This section determines the pressure that brings the elastic constant C11 of TiO2 (I4_1/amd) to 383.54 GPa, to within 4.00 GPa, using PBEsol as implemented in VASP. Calculations are available only at the settings 0, 2.5, 5 and 7.5 GPa.

At 5 GPa, the first calculation yields 406.19 GPa. A second point is needed, as the value is too high but one run cannot show which way to go. At 7.5 GPa, the result is 431.41 GPa. From the last two runs, a linear estimate puts the target at roughly 2.8 GPa. At 2.5 GPa, the nearest setting available, the result is 381.85 GPa. The result falls within the tolerance, which ends the search after three runs.